### Screening bismuth-doped crystals by substitution energy

The task: among 11 bismuth-doped crystals, find one with a substitution energy of 5.91 eV, within 0.30 eV. Each candidate is calculated in turn with r2SCAN in the unnamed plane-wave code.

From earlier calculations, we already have the distance to the site's neighbours for each candidate:

```
candidate   crystal structure                      defect  mean distance to neighbours (Å)
LaAlO3                   R-3c  Bi-doped, cell of 40 atoms                            2.228
GaIn3GeTe5               Imm2  Bi-doped, cell of 30 atoms                            3.023
TiMo3N4                 P-6m2  Bi-doped, cell of 32 atoms                            2.430
MgCu3Se2S2               P3m1  Bi-doped, cell of 32 atoms                            2.641
CdCu2SiTe4              I-42m  Bi-doped, cell of 32 atoms                            2.695
PtSi                     Pnma  Bi-doped, cell of 32 atoms                            2.947
Mo3Te4                    R-3  Bi-doped, cell of 28 atoms                            3.144
Si5Ge7                     C2  Bi-doped, cell of 36 atoms                            2.697
TaNO                     C2/m  Bi-doped, cell of 48 atoms                            2.193
SiGeSn2                  P3m1  Bi-doped, cell of 32 atoms                            2.769
Ga2TeS2                I4_1md  Bi-doped, cell of 40 atoms                            2.712
```

We can use a trend here. Earlier results for bismuth-doped crystals show that the substitution energy is mostly lower where the distance to the site's neighbours is larger. This points to the next candidate. We start with Bi-doped Ga2TeS2. The result is 1.24 eV. That is too low. So a crystal with a smaller distance to the site's neighbours comes next: Bi-doped LaAlO3, whose distance to the site's neighbours is 2.228 Å. It gives 9.33 eV. By a straight line through the last two points, the target needs a distance to the site's neighbours near 2.433 Å. Bi-doped TiMo3N4 is closest, at 2.430 Å, and gives 5.87 eV. The result matches 5.91 eV within the tolerance. The search among the crystals stops here.